For MoS2 (P6_3/mmc), the question is which biaxial strain in the (0001) plane brings the mean nearest-neighbour distance to 2.3988 Å, within 0.0010 Å. This is answered by calculations with PBE+D3(BJ) in VASP. Runs are limited to -1, 0, +1 and +2 %, and no intermediate settings are available.

A first calculation is made at +2 % and gives 2.4130 Å.

Physically, stretching a crystal usually moves its atoms apart. As the value so far is too high, the next run was made with 0 %, which yields 2.3986 Å. The deviation from the target is now within the tolerance. In all, two runs were made.